**BaCu2S2 (I4/mmm): finding the biaxial strain in the (001) plane that gives the wanted minimum direct gap**

At which biaxial strain in the (001) plane does the minimum direct gap of BaCu2S2 (I4/mmm) reach 0.64 eV, within 0.01 eV? I answered this with r2SCAN+rVV10 calculations in VASP 6.6.1. The crystal structures were relaxed with PBEsol before these calculations. I have 0, +1, +2 and +3 % to choose from when setting up runs, and nothing in between.

At +1 % the result is 0.59 eV. Too low so far. With only one point the direction is unclear, so the second run is at +2 %, giving 0.49 eV. That step went the wrong way, so I tried 0 %, on the other side. It gives 0.64 eV. That is close enough to 0.64 eV, so I ended the search here.

For reference, I have collected all of these runs below in the order I ran them.

```
strain (%)	minimum direct gap (eV)
1	0.59
2	0.49
0	0.64
```